There are 14 films with (100) faces that contain sulfur to choose from. We want one with an ionisation energy of 5.86 eV, give or take 0.08 eV. We calculate one candidate at a time with PBEsol in the unnamed plane-wave code. Below is the band gap of each candidate. These numbers are from earlier calculations.

| candidate | crystal structure | film | band gap (eV) |
|---|---|---|---|
| Sr2MgB2S6(100) | C2/m | 4.8 Å | 1.95 |
| Zr5Ti5S2O18(100) | – | 10 Å, S at the surface | 2.35 |
| ZnCd2S3(100) | C2 | 12.0 Å | 1.68 |
| Zn5TeSe2S2(100) | Imm2 | 6.0 Å | 1.42 |
| Ag2SnSeS2(100) | Cmc2_1 | 18.3 Å | 0.52 |
| Ag2S3(100) | Fdd2 | 12.0 Å | 0.91 |
| Sr2ZnCu2S2O2(100) | I4/mmm | 7.9 Å | 0.82 |
| CuBiS2(100) | Pnma | 15.4 Å | 0.28 |
| MgCdHg3S5(100) | Imm2 | 6.2 Å | 0.91 |
| Cu2GeSe2S(100) | Cmc2_1 | 5.8 Å | 0.65 |
| Mg2CdSeS2(100) | Cmc2_1 | 12.3 Å | 2.52 |
| CsAg3S2(100) | C2/m | 21.9 Å | 0.40 |
| Lu4S5O(100) | C2 | 14.7 Å | 2.41 |
| Cd3SeS2(100) | Imm2 | 8.4 Å | 1.56 |

I used a trend from earlier results for films with (100) faces that contain sulfur. In these, a larger band gap mostly comes with a higher ionisation energy. For Sr2ZnCu2S2O2(100), the first candidate, we get 4.18 eV. The result is below the target. The next candidate should have a larger band gap. We choose Zr5Ti5S2O18(100), at 2.35 eV. It gives 7.18 eV. Fitting a straight line to the last two results, we expect the target at a band gap of about 1.68 eV. The best match left is ZnCd2S3(100), with 1.68 eV. This gives 6.02 eV. A straight line through the last two results puts the target at a band gap of about 1.59 eV. Of the crystals left, Cd3SeS2(100) comes closest, at 1.56 eV. It gives 5.90 eV. With 5.90 eV, Cd3SeS2(100) meets the target. The search took four runs in total.